On the shear modulus of crystals of three elements and the choice of a crystal with a set value

Among 12 crystals of three elements, a crystal with a shear modulus of 38.3 GPa, within 3.0 GPa, was sought by calculating the shear modulus of one candidate after another with PBE in the unnamed plane-wave code. The table below lists the candidates together with their volume per atom, taken from earlier calculations.

```
candidate,structure,volume per atom (Å³)
Al5InN6,P31m,11.4
V3Bi3N8,Pm,16.8
SnSeS,Imma,26.3
Zr3Hf3N8,Imm2,13.6
Y5Si3Ge,P6_3/mcm,23.4
Mn7FeNi8,Fmmm,12.3
Al4Ni3Ag,R-3m,13.6
Y4As3F3,P2/m,23.5
MnRh2Sn,Heusler,15.6
Mg3CdO4,P2/m,10.7
AlIn3N4,Pm,14.5
ScAuSn,half-Heusler,23.0
```

The choice was guided by earlier results for crystals of three elements, in which a larger volume per atom usually accompanied a lower shear modulus.

A calculation for AlIn3N4, the first candidate, yields 64.0 GPa. Since the value exceeds the target, the next candidate is V3Bi3N8, whose volume per atom is larger at 16.8 Å³. Its result is 22.4 GPa. According to a linear estimate, the target corresponds to a volume per atom of about 15.9 Å³. The candidate closest to this among those left is MnRh2Sn (15.6 Å³), with a result of 37.4 GPa. Its result meets the target of 38.3 GPa within the tolerance, which identifies it as the crystal sought.